## A wanted mean nearest-neighbour distance among crystals of space group P-6m2

Which of 11 crystals of space group P-6m2 has a mean nearest-neighbour distance of 2.4864 Å, within 0.0200 Å? This is found by calculations with PBEsol in the unnamed plane-wave code, one candidate at a time. Known values of mean atomic mass are given for all candidates in the following table.

```
candidate    mean atomic mass (u)
Mn3Fe3Sn2                    71.2
HfGeO4                       52.5
InSbS2                       75.2
V3MoN4                       38.1
Ti4HgPbC2                    77.9
InPS2                        52.5
ZrTiN2                       41.8
ZrIr6Si3Ge3                 119.0
InAsS2                       63.5
HfNbN2                       74.9
GaRu6Sn                      99.4
```

Earlier results are available for crystals of space group P-6m2. They show that those with a higher mean atomic mass mostly have a larger mean nearest-neighbour distance, and the candidates are chosen accordingly.

The first candidate is HfGeO4. Its mean nearest-neighbour distance comes out as 1.7833 Å. The value is too low. The next candidate, ZrIr6Si3Ge3, has a higher mean atomic mass (119.0 u). For it, 2.4869 Å is obtained. This is the crystal that was looked for, and the search ends.